Problem: find the strain along [0001] under uniaxial stress for which the density of GaAlN2 (P3m1) is 4.671 g/cm³, within 0.005 g/cm³. Method: calculations with PET-OMat-S, carried out in UPET. Keep in mind that the crystal can be computed at -1.5, -0.75, 0, +0.75 and +1.5 % only.

The first run, at +1.5 %, gives 4.583 g/cm³.

It is known that stretching a crystal usually lowers its density. Since the value so far is too low, this points the search toward 0 %, and that setting gives 4.629 g/cm³.

A straight line through the last two runs reaches the target at about -1.37 %. The nearest available setting is -1.5 %, which gives 4.674 g/cm³.

The result at -1.5 %, 4.674 g/cm³, lies close enough to 4.671 g/cm³. The search ends here.